The target is a minimum direct gap of 3.039 eV for In2O3 (R-3c), with a tolerance of 0.020 eV. The setting varied is the thickness of a film with (0001) faces. Each run uses HSE06@PBE in GPAW. The crystal structures were relaxed beforehand with PBEsol. The set of possible settings was limited to 7.3, 9.7, 12.1 and 14.6 Å.

The first run, at 12.1 Å, gives 2.711 eV. The value is too low. A single run cannot show the trend, so we also run at 9.7 Å. That gives 2.841 eV.

The target has not yet been reached in this direction. We go on to 7.3 Å. The result is 3.032 eV. This is close enough to the target value of 3.039 eV. The search therefore ends.